## Tuning the effective hole mass of GeTe (single layer) through the biaxial strain in its plane

The aim is to find the biaxial strain in its plane at which the effective hole mass of GeTe (single layer) reaches 0.11 mₑ, within 0.01 mₑ. Calculations with RPBE in PySCF 2.15.1 are used to answer this. Structural relaxation was carried out in advance with PBEsol, and the values were calculated for those structures. Only the settings -1.5, 0, +1.5 and +3 % were available for the runs.

The search begins at 0 %, with a result of 0.07 mₑ. To learn which way the value moves, a second run is made at -1.5 %, since the result so far is too low. This run gives 0.04 mₑ.

A linear estimate from the last two results places the target near +2.0 %, so the next run is at +1.5 %, the closest available setting. It yields 0.11 mₑ. This meets the target of 0.11 mₑ within the tolerance, so the search stops after three runs.